### Tuning the density of K2TaNbO6 (Fm-3m) by pressure

Question: at which pressure does the density of K2TaNbO6 (Fm-3m) reach 6.09 g/cm³, within 0.01 g/cm³? The answer is obtained from LDA calculations in Quantum ESPRESSO. Calculations are available only at 0, 2.5, 5 and 7.5 GPa.

At 0 GPa, the calculation yields 6.01 g/cm³.

The result is too low. The next setting, 2.5 GPa, was taken on the side indicated by the fact that pressure raises the density. It gave 6.09 g/cm³. This satisfies the tolerance for the target value 6.09 g/cm³, and the search ends after two runs.